We ask at which pressure the minimum direct gap of BaTe (rock salt) reaches 1.84 eV, within 0.01 eV. We answer this with PBE calculations in FLEUR MaX-R8.1. All structures had been relaxed with PBEsol before these calculations. Calculations are available only at 0, 1, 2 and 3 GPa.

We begin with 0 GPa, which gives 1.91 eV. The opening run, at an extreme setting, returns too high a value. This leaves settings on one side only. With 2 GPa, the result is 1.77 eV. We draw a straight line through the last two results. It reaches the target at about 1.0 GPa. At 1 GPa, the nearest option, we obtain 1.84 eV. The search is complete after three runs, as this result lies within the tolerance.